Among 13 crystals of space group R3m that contain oxygen, we look for one with an effective electron mass of 0.15 mₑ, within 0.01 mₑ. Each candidate is calculated in turn, using LDA in CP2K. We already have the band gap for each candidate from previous calculations:

```
candidate,band gap (eV)
ScAlSb2O6,2.80
ZnAlGaO4,1.96
Ti3GeO8,3.50
AlInO3,0.53
YInCdO4,1.01
GaInCdO4,0.64
ZnAlInO4,1.85
ZrSnPb2O6,2.91
InGaZnO4,1.16
ScZnGaO4,2.41
InPO3,1.03
MgZnO2,1.55
MgScGaO4,3.25
```

For crystals of space group R3m that contain oxygen, previous results suggest that the effective electron mass is mostly larger where the band gap is larger. The choice is guided by this.

We calculate ScAlSb2O6 first and obtain 0.45 mₑ.

To bring the value down, we pick ZnAlInO4, whose band gap of 1.85 eV is smaller. This yields 0.26 mₑ.

A straight line through the last two results puts the target at a band gap of about 1.30 eV. Of the candidates left, InGaZnO4 comes nearest (1.16 eV), and it gives 0.19 mₑ.

A linear estimate based on the last two results suggests a band gap of about 0.77 eV. We therefore calculate GaInCdO4, whose band gap of 0.64 eV is the nearest remaining, and find 0.15 mₑ.

That matches 0.15 mₑ within the tolerance, so this crystal is the one sought, found after four runs.